## Finding the biaxial strain in the (0001) plane at which TlSe (P6_3/mmc) attains a chosen Fermi velocity

This section concerns the biaxial strain in the (0001) plane needed for the Fermi velocity of TlSe (P6_3/mmc) to reach 5.597 ×10⁵ m/s, within a tolerance of 0.004 ×10⁵ m/s. I ran PBEsol calculations in GPAW 26.7.0 at successive settings. The crystal structures were relaxed beforehand with r2SCAN. Calculations can be carried out only at the following settings: -0.5, 0, +0.5 and +1 %.

I began at 0 % and obtained 5.626 ×10⁵ m/s. The result is too high, but one point cannot show the direction of change, so I added a run at +1 %. This gave 5.564 ×10⁵ m/s.

The last two runs, joined by a straight line, point to about +0.47 %. At +0.5 %, the closest available setting, I obtained 5.596 ×10⁵ m/s. With this value inside the tolerance, I stopped the search after three runs in total.